**Finding the share of In replaced by Ag that gives In (I4/mmm) a wanted density of states near the Fermi level**

For In (I4/mmm), we look for the share of In replaced by Ag that brings the density of states near the Fermi level to 0.267 states/eV per atom, within 0.010 states/eV per atom. Each setting is calculated with PBE, using CP2K 2026.2. Possible runs are restricted to the settings 0, 25, 50, 75 and 100 %.

At 0 % the result is 0.460 states/eV per atom.
First run: extreme setting, value too high. Only the settings on one side remain, so 25 % comes next. Result: 0.424 states/eV per atom.
The last step went the right way but not far enough, so the next run is at 50 %, further on. It gives 0.343 states/eV per atom.
The linear estimate from the last two runs is about 73 %. The nearest setting that can be used is 75 %. It gives 0.308 states/eV per atom.
The direction was right but the step too small. A run at 100 % gives 0.264 states/eV per atom.
Since this lies within the tolerance, the setting is accepted and the search ends.